Our aim was to locate the strain along [100] under uniaxial stress at which AlGa2N3 (Immm) has a minimum direct gap of 1.475 eV, allowing a deviation of 0.006 eV, and we did this through a series of WC calculations in FLEUR. We took the crystal structures as relaxed earlier with PBEsol. Our runs are restricted to -3, -2, -1 and 0 %, which means any answer must come from among these points.

A first run at -1 % yielded 1.434 eV. As the value fell short of the target and one point could not show the way, we added a run at -2 %, which returned 1.476 eV. That is close enough to the target of 1.475 eV, and no further runs were needed. By interpolation between the runs, exactly 1.475 eV corresponds to a setting of about -1.98 %.